# Finding the pressure that gives W3MoO12 (I4mm) a chosen density

For W3MoO12 (I4mm), we look for the pressure at which the density equals 6.411 g/cm³ within 0.020 g/cm³. Each run uses CHGNet 0.3.0 in the chgnet package. The setting must come from the list 0, 3, 6, 9 and 12 GPa, as these are the only values at which a run is possible.

A first calculation at 0 GPa returns 6.013 g/cm³. The value so far is too low. Since pressure raises the density, the next run moves to 3 GPa, which gives 6.129 g/cm³. Drawing a straight line through the last two results, we expect the target at about 10.3 GPa. The nearest setting we can use is 9 GPa, which yields 6.319 g/cm³. A straight line through the last two runs reaches the target at about 11.9 GPa. The nearest available setting is 12 GPa, and it gives 6.403 g/cm³. This meets the target 6.411 g/cm³ within the tolerance and ends the search after four runs.